Data on films with (010) faces that contain tellurium: selection by work function

Among 11 films with (010) faces that contain tellurium, a crystal with a work function of 4.297 eV, within 0.020 eV, is sought. Calculations with PBEsol in VASP are carried out for one candidate after another. Earlier calculations provide the mean nearest-neighbour distance of every candidate. The values are shown below.

```
candidate       crystal structure                    film  mean nearest-neighbour distance (Å)
Pb4Te2SeS(010)               C2/m                   6.6 Å                                 2.94
Sb2Te3(010)                  Immm                  12.5 Å                                 2.95
CoTe2(010)                      –  9 Å, Te at the surface                                 2.47
CuAuTe(010)                  Cmcm                  13.3 Å                                 2.56
RbHfAgTe3(010)             P2_1/m                   6.2 Å                                 2.87
BiSbTe2Se(010)                 Cm                   6.4 Å                                 2.79
RuTe2(010)                   Pnnm                  12.8 Å                                 2.57
Sb4Te5Se(010)                  Cm                   6.3 Å                                 2.80
Ge2Sb2Te5(010)                 Cm                   9.0 Å                                 2.79
Pt6Te5S(010)                   Cm                  17.5 Å                                 2.48
LaAsTe(010)                  Pnma                   6.2 Å                                 2.91
```

The choice was guided by earlier results for films with (010) faces that contain tellurium, in which the work function is mostly smaller where the mean nearest-neighbour distance is larger.

Pt6Te5S(010) is calculated first. A work function of 4.827 eV is obtained. Since the value is too high, a candidate with a larger mean nearest-neighbour distance is chosen. RbHfAgTe3(010) (2.87 Å) gives 4.296 eV. The target of 4.297 eV is matched within the tolerance by this crystal, and the search was closed after two runs.